**Screening crystals of space group R3m for a specified minimum optical phonon frequency**

To find which of 12 crystals of space group R3m reaches a minimum optical phonon frequency of 45 cm⁻¹ within 2 cm⁻¹, the minimum optical phonon frequency is calculated for one candidate after another with PET-OMat-S in UPET 0.3.1.

From earlier calculations, the bulk modulus values are as follows.

| candidate | bulk modulus (GPa) |
|---|---|
| Al2Ga3P4N | 83.0 |
| Hf3VWC5 | 264.9 |
| CrCd2Pt2Ru | 49.6 |
| AlCu2Ir | 176.8 |
| SnC4 | 200.1 |
| AlCoPt2 | 185.9 |
| Ga7Sb4P3 | 52.8 |
| MgBe3HgS5 | 68.5 |
| Mg2Pb3Se2S3 | 53.5 |
| Y2Pt2BiSb | 94.1 |
| ZrVWC2 | 219.7 |
| Al2Ga2SbAs3 | 56.6 |

Trend from earlier results, limited to crystals of space group R3m: higher bulk modulus, mostly higher minimum optical phonon frequency. Candidates are picked accordingly.

Run 1 is ZrVWC2. Its minimum optical phonon frequency is 109 cm⁻¹. The value is above the target, so CrCd2Pt2Ru comes next. Its bulk modulus, 49.6 GPa, is lower, and its result is 42 cm⁻¹. Linear estimate: bulk modulus about 57.2 GPa. Nearest remaining candidate: Al2Ga2SbAs3, at 56.6 GPa. Result: 47 cm⁻¹. This is the crystal sought, and the search ends.